# Finding the biaxial strain in the (001) plane that gives ZrTiO4 (I-4m2) a target mean nearest-neighbour distance

At what biaxial strain in the (001) plane does ZrTiO4 (I-4m2) reach a mean nearest-neighbour distance of 1.9857 Å, to within 0.0009 Å? To find out, we run WC calculations in Quantum ESPRESSO at several settings. You can choose from 0, +1.5, +3 and +4.5 %. Other settings cannot be run.

To begin, we calculate at 0 %. The result is 1.9810 Å.

The current result is too low. It is known that stretching a crystal usually moves its atoms apart, so the search continues with +1.5 %. This gives 1.9858 Å.

That is close enough to 1.9857 Å, and the search ends after two runs.